Which value of the biaxial strain in the (11-20) plane gives GaInAs2 (R-3m) the required volume per atom

The task: find the biaxial strain in the (11-20) plane at which GaInAs2 (R-3m) has a volume per atom of 20.754 Å³, give or take 0.020 Å³. Each trial is an r2SCAN calculation run in VASP. Only the settings -0.75, 0, +0.75 and +1.5 % are open to us, so we work with these.

At 0 %, the first calculation gives 20.908 Å³. The value so far is too high. Since stretching a crystal usually gives it more volume, the next setting should be -0.75 %. It gives 20.761 Å³. We are within the tolerance now, and the search stops.